Which of the crystals of three elements meets the bulk modulus target

Using PBE in SIESTA, candidates from 10 crystals of three elements are calculated in turn to find a bulk modulus of 122 GPa, within 5 GPa. Known volume per atom of the candidates, taken from earlier calculations:

| candidate | volume per atom (Å³) |
|---|---|
| YInN2 (R-3m) | 14.012 |
| Sr3Ca4La (Im-3m) | 43.524 |
| KLiS (P6_3/mmc) | 23.379 |
| Sc3InC (Pm-3m) | 18.968 |
| ZnPtGe2 (P-3m1) | 18.779 |
| Rb2MnF6 (Fm-3m) | 17.720 |
| NbAg3S4 (P-43m) | 27.785 |
| MgCd2Te3 (I-4m2) | 35.934 |
| CaCuO2 (P4/mmm) | 12.185 |
| TiMoN (P2_1/c) | 12.231 |

For crystals of three elements, earlier calculations found a lower bulk modulus mostly where the volume per atom is larger. The next candidate is picked on that basis.

KLiS is calculated first and gives 27 GPa. Since the value is too low, CaCuO2 is tried next for its smaller volume per atom of 12.185 Å³. It gives 120 GPa. The search ends here, with this crystal as the answer.